Which of 13 crystals that contain aluminium has a formation energy of −0.613 eV/atom, within 0.100 eV/atom? We calculate the formation energy with SevenNet-0 in SevenNet, one candidate at a time. We know the volume per atom of each candidate from earlier calculations, and the table shows these values.

```
candidate             volume per atom (Å³)
SrZrAl2O6 (R32)                     10.498
Sc2Al2GaSb5 (Imm2)                  32.239
K2LiAlF6 (Fm-3m)                    12.697
AlAuTe2 (P3m1)                      31.243
Al2Ga2SnO8 (C2/m)                   11.324
ZnAl2O4 (Cmcm)                       8.996
YAl4Ga2InO12 (R3)                   10.398
AlGa3Sb2As2 (Pmm2)                  26.740
Sc2AlGaInN5 (Imm2)                  10.895
TiAl4 (R-3m)                        16.429
Sc4Al2CuIr (R-3m)                   18.382
ScZn4AlO7 (P6_3/mmc)                11.753
AlGaAsP (Cm)                        22.222
```

Earlier results for crystals that contain aluminium show that those with a larger volume per atom mostly have a higher formation energy, and this guides the choice of the next candidate.

A first calculation for YAl4Ga2InO12 yields −2.515 eV/atom.

A larger volume per atom should raise the value, so we try AlGaAsP (22.222 Å³) and find −0.480 eV/atom.

Since the value is too high, we choose Sc4Al2CuIr, with a smaller volume per atom of 18.382 Å³. The calculation gives −0.563 eV/atom.

This value meets the target of −0.613 eV/atom, so the search has found its crystal.